This search covers 11 crystals of space group I-4m2. The goal is a shear modulus of 36.9 GPa within 2.0 GPa, and candidates are calculated one after another using SevenNet-0 in SevenNet.

Earlier calculations give the following values of formation energy for the candidates:

```
candidate,formation energy (eV/atom)
LaYP2O8,-3.05
In3Sb2P,-0.11
ZrNiRuSi2,-0.81
NiPtSi,-0.61
Al3SbAs2,-0.38
HfNiIrSi2,-0.82
CsKBrNO8,-0.39
Hf2SiSnO8,-2.78
HfMoCN,-0.78
AlB2AsP2,-0.22
AlIn2As2P,-0.32
```

In earlier results for crystals of space group I-4m2, candidates with a higher formation energy mostly showed a lower shear modulus. That trend guides the selection here. The first candidate is CsKBrNO8, and its shear modulus comes out at 6.2 GPa. To bring the value up toward the target, we try a lower formation energy. HfNiIrSi2, at -0.82 eV/atom, gives 36.4 GPa. This crystal falls within the tolerance of the target, so the search ends with it.